The question here is at which biaxial strain in the (0001) plane the density of LiC6 (P6/mmm) reaches 2.254 g/cm³, within 0.010 g/cm³. Calculations with PBEsol in VASP 6.6.1 answer it. Keep in mind that we can only run the calculations at -3, -1.5, 0, +1.5 and +3 %, so the answer has to be one of those settings.

I started at 0 %, which gives 2.229 g/cm³. The current result is too low, and stretching a crystal usually lowers its density. Putting those two together, the next setting to try was -1.5 %. It gave 2.296 g/cm³. Between -1.5 % and 0 % there is no setting left to try, and neither result is within the tolerance of the target. The target, 2.254 g/cm³, lies between them. The nearest result is that of 0 %, 2.229 g/cm³, and a linear interpolation puts the crossing at about -0.6 %.